The maximum zone-centre phonon frequency without LO shift of crystals of the WC type and how to select by it

In this exercise we search among 8 crystals of the WC type for one whose maximum zone-centre phonon frequency without LO shift is 176.7 cm⁻¹ within 10.0 cm⁻¹. Each candidate is calculated in turn with PBE in VASP. The bulk modulus of every candidate is already known from earlier calculations, and the values are collected in the following table.

\begin{tabular}{lr}
\hline
candidate & bulk modulus (GPa) \\
\hline
NiPd & 171 \\
VN & 332 \\
NbN & 314 \\
MoN & 348 \\
TaN & 339 \\
HfMn & 95 \\
WP & 241 \\
YTe & 60 \\
\hline
\end{tabular}

The search is guided by a trend seen in earlier results for crystals of the WC type. In these, the ones with a higher bulk modulus mostly have a higher maximum zone-centre phonon frequency without LO shift as well.

We start with NbN, for which the calculation gives 520.7 cm⁻¹. This is too high, so we turn to a crystal with a lower bulk modulus: YTe, whose bulk modulus is 60 GPa. It gives 170.6 cm⁻¹. With this result the search ends, since the crystal matches the target of 176.7 cm⁻¹.